Si (diamond): adjusting biaxial strain in the plane normal to [111] to reach a set volume per atom

Runs with PBEsol in the unnamed plane-wave code search for the biaxial strain in the plane normal to [111] that brings the volume per atom of Si (diamond) to 20.47 Å³, within 0.06 Å³. The available settings are -3.68, 0, +0.53, +0.82 and +1.3 %, and nothing in between can be run.

A first calculation at 0 % returns 20.05 Å³.

The value so far is too low. Since stretching a crystal usually gives it more volume, the next setting is +0.53 %. It gives 20.22 Å³.

By a linear estimate, the target lies near +1.31 %. The next run uses the nearest setting, +1.3 %, and returns 20.46 Å³.

That is within the tolerance of the target, so the search ends.